**Screening crystals that contain scandium by minimum direct gap**

We search among 10 crystals that contain scandium for one with a minimum direct gap of 2.0 eV within 0.1 eV, computing one candidate at a time with PBEsol in VASP 6.6.1. The following table gives the formation energy of the candidates, as obtained in earlier calculations.

| candidate | formation energy (eV/atom) |
|---|---|
| YScAg2H8 (I-4) | -0.27 |
| Sc2Zn2AlGaO8 (Pm) | -2.63 |
| Mg2ScAl3O8 (R-3m) | -3.13 |
| Sc2SnPbO6 (R-3) | -2.46 |
| Sc2B3N5 (R3m) | -0.86 |
| LaYSc2O6 (P4/mmm) | -3.31 |
| Sc5AlN6 (P-6m2) | -1.80 |
| ScAgO2 (R-3m) | -2.35 |
| KScSn2O6 (Amm2) | -2.05 |
| ScGaAg2S4 (I-42m) | -0.79 |

Among crystals that contain scandium, a higher formation energy has mostly gone together with a smaller minimum direct gap in earlier results, and the search makes use of this. We start with Sc2SnPbO6. The calculation gives 3.3 eV. Too high. Next comes Sc2B3N5, with a higher formation energy of -0.86 eV/atom. We obtain 2.1 eV. That is within the tolerance, so the search has found its crystal.